### Tuning the mean nearest-neighbour distance of InAgO2 (R-3m) through the pressure

I looked for the pressure at which InAgO2 (R-3m) has a mean nearest-neighbour distance of 2.03 Å, within 0.01 Å. The runs used SCAN in VASP. Keep in mind that the settings are limited to 0, 4, 8 and 16 GPa.

At 0 GPa, the result was 2.10 Å. We are too high at this point. It is known that pressure usually brings the atoms closer together. That points to 8 GPa, which gives 2.07 Å. A linear estimate from the last two runs puts the target near 18.7 GPa. I used 16 GPa, the closest setting available. The result was 2.04 Å. This lies within the tolerance of the target. The search took three runs.